# Finding the pressure that gives W4Si3Ge5 (Imm2) a chosen density

Calculations with PBEsol in GPAW 26.7.0 are used to find the pressure at which the density of W4Si3Ge5 (Imm2) comes to 12.142 g/cm³, within 0.040 g/cm³. The available runs cover 0, 5, 10 and 15 GPa and nothing in between.

A first run at 0 GPa returns 11.395 g/cm³. So far the result is too low, and pressure raises the density. That points the search toward 10 GPa, where the value becomes 11.904 g/cm³.

Drawing a straight line through the last two points puts the target near 14.7 GPa. The closest setting we can use is 15 GPa, and it yields 12.132 g/cm³. This result falls inside the tolerance, and the search stops here.